Target: a band gap of 1.96 eV (tolerance 0.04 eV) for Al2AsP (Pmn2_1), adjusted through the thickness of a film with (110) faces. Method: r2SCAN, VASP. Within this data set, the setting takes the values 3.4, 6.8, 10.2 and 13.6 Å only.

At 10.2 Å, the first calculation yields 2.05 eV. Too high. With only one run, the direction is unknown, so 13.6 Å was tried next. The result is 1.94 eV. With this result inside the tolerance, the search is complete. It required two runs.